We search for the biaxial strain in its plane that brings the minimum direct gap of PtPI (single layer) to 1.480 eV ± 0.020 eV, using PBE in GPAW. Only 0, +1, +2 and +4 % can be used as settings for the runs.

We start at +2 % and obtain 1.315 eV. The value is too low, but a single point gives no direction. At +4 % the result is 1.150 eV. A linear estimate from the last two points gives about 0.0 %. The closest setting available, 0 %, gives 1.473 eV. This is within the tolerance, so the search ends after three runs.

The runs, in the order in which they were made:

| strain (%) | minimum direct gap (eV) |
|---|---|
| 2 | 1.315 |
| 4 | 1.150 |
| 0 | 1.473 |